In this search, the setting that changes is the biaxial strain in the (0001) plane, and the goal is a minimum direct gap of 1.099 eV for GaSe (P6_3/mmc), within 0.040 eV. All runs use HSE06@PBE in GPAW. The atomic positions and cell shapes come from an earlier relaxation with PBE+D3(BJ), a different method from the one used for the values themselves. It helps to keep in mind that the calculations cover just -1, 0, +1 and +2 %, and nothing beyond these settings.

A first calculation at +1 % yields 1.333 eV. The value is above the target, but from one run we cannot yet tell which way the setting should change. A second run at -1 % gives 1.847 eV. Following a straight line through the latest two runs leads to roughly +1.9 %. At +2 %, the closest setting, the value is 1.089 eV. That result lies within the tolerance, and the search ends here, after three runs.